**A crystal with the wanted Fermi velocity among crystals that contain scandium**

Goal: find which of 11 crystals that contain scandium has a Fermi velocity of 1.82 ×10⁵ m/s, within 0.20 ×10⁵ m/s. Candidates are calculated one at a time with LDA in Quantum ESPRESSO. The volume per atom of each candidate is known from earlier calculations:

| candidate | volume per atom (Å³) |
|---|---|
| ScGaPd2 (Heusler) | 15.108 |
| ScAu (CsCl type) | 18.272 |
| La2ScNb (Pmm2) | 24.708 |
| ScInAu2 (Heusler) | 18.048 |
| La2ScTa (Pmm2) | 24.536 |
| ScAlSb2 (P4/mmm) | 23.506 |
| La2ScTi (Pmm2) | 25.025 |
| MgScAu2 (Heusler) | 17.381 |
| La2ScV (Pmm2) | 24.289 |
| ScAlCu2 (Heusler) | 13.828 |
| Li2ScTa (Pmm2) | 17.719 |

Earlier results show that for crystals that contain scandium the volume per atom and the Fermi velocity mostly move in opposite directions: a larger volume per atom, a lower Fermi velocity. The choice follows this rule.

The first candidate is ScAlCu2, with a Fermi velocity of 5.74 ×10⁵ m/s.

Too high. We move to a larger volume per atom and take ScAlSb2 (23.506 Å³), which gives 5.67 ×10⁵ m/s.

Since the value is too high, we pick La2ScTi, whose volume per atom is larger at 25.025 Å³. The result is 1.73 ×10⁵ m/s.

That matches the target of 1.82 ×10⁵ m/s, so this crystal is the one sought. The search ends after three runs.